Question: which of 10 crystals of space group P-3m1 has a band gap of 0.703 eV, within 0.030 eV? We calculate the band gap with rSCAN in VASP 6.6.1, one candidate at a time. All structures were first relaxed with PBE+D3(BJ). The calculations here then started from them. For each candidate we already have the mean atomic mass:

| candidate | mean atomic mass (u) |
|---|---|
| MoSeS | 69 |
| HfPt2Se6 | 116 |
| Zr2TeSe3 | 91 |
| ZrSeS | 67 |
| Al2CdSiO6 | 29 |
| ReSeS | 99 |
| Hf2TeSe3 | 120 |
| Ti2TeSe3 | 77 |
| WMoSe4 | 99 |
| Al2HgSiO6 | 38 |

For crystals of space group P-3m1, earlier results point one way: a higher mean atomic mass mostly comes with a smaller band gap. The choice of candidate follows this. ReSeS first. Its band gap is 0.000 eV. Too low. So next a crystal with a lower mean atomic mass: Al2HgSiO6, whose mean atomic mass is 38 u. It gives 0.693 eV. So this is the crystal we were looking for.